Matching a target mean nearest-neighbour distance within crystals that contain oxygen

We calculate the mean nearest-neighbour distance of 11 crystals that contain oxygen one by one with BLYP in SIESTA until one reaches 2.2604 Å within 0.0200 Å. Below, we list the mean atomic mass of each candidate, available before the search.

| candidate | mean atomic mass (u) |
|---|---|
| Zr2HfPb3O9 (Cmmm) | 75 |
| ZrTiO4 (I4_1/amd) | 34 |
| WMoO6 (P4mm) | 47 |
| ZnO (P4_2/mnm) | 41 |
| V2O5 (C2/c) | 26 |
| HgBiO2 (P6_3/mmc) | 110 |
| NbVO4 (Cmmm) | 35 |
| ZrSnPb2O6 (P4mm) | 72 |
| Mn2CoSnO6 (R3) | 38 |
| Sr2TaBiO6 (P4/mmm) | 66 |
| NaLaZr2O6 (I-42m) | 44 |

Earlier results for crystals that contain oxygen show that those with a higher mean atomic mass mostly have a larger mean nearest-neighbour distance, and this guides the choice.

1. Our first calculation, for NaLaZr2O6, yields a mean nearest-neighbour distance of 2.2179 Å.
2. We are below the target and move to a higher mean atomic mass: WMoO6, at 47 u, yields 1.8359 Å.
3. Against the rule of thumb, WMoO6 takes us further from the target. The mean atomic mass is clearly not all that counts, and we go on. To bring the value up, we take HgBiO2, a crystal with a higher mean atomic mass of 110 u. The result is 2.3254 Å.
4. We are above the target and move to a lower mean atomic mass: Zr2HfPb3O9, at 75 u, yields 2.2554 Å.

The result identifies this crystal as the one sought, which completes the search.